We determine the share of Sn replaced by Pb at which the formation energy of Si4Ge3Sn4C5 (Pm) reaches 0.520 eV/atom to within 0.010 eV/atom, using PBEsol calculations in the unnamed plane-wave code. The search is restricted to the discrete settings 0, 25, 50, 75 and 100 %.

A first run is performed at 100 % and gives 0.722 eV/atom.

With the extreme setting yielding an excessive value in the first run, the remaining candidates all lie on a single side. The subsequent calculation at 75 % returns 0.648 eV/atom.

A linear estimate from the two latest runs gives approximately 32 %. Running at the nearest available setting, 25 %, yields 0.519 eV/atom.

The result agrees with 0.520 eV/atom to within the tolerance, so the search ends here, after three runs in total.